Using PET-MAD-S 1.6 in UPET 0.3.1, we look for the biaxial strain in the (10-10) plane that brings the mean nearest-neighbour distance of ReMoO6 (P6/mmm) to 1.878 Å, within 0.001 Å. What we have to work with is a fixed set of settings, namely 0, +1, +2 and +3 %.

Our opening run at 0 % yields 1.872 Å. The value so far is too low, and since stretching a crystal usually moves its atoms apart, the next setting to try is +1 %, which gives 1.878 Å. That is close enough, and with two runs made the search is finished.